For Y2ScInN4 (R-3m), which biaxial strain in the (10-10) plane gives a volume per atom of 13.281 Å³? Within 0.030 Å³ is close enough. Calculations with PET-MAD-S 1.6+D3(BJ) in UPET will tell. We can only run the calculations at 0, +1, +2 and +3 %.

To begin, we take +3 %. This yields 13.687 Å³.
The result so far is too high. Physics gives a guide here: stretching a crystal usually gives it more volume. Following it, we choose +1 % and obtain 13.302 Å³.
That lies within the tolerance. The search is complete after two runs.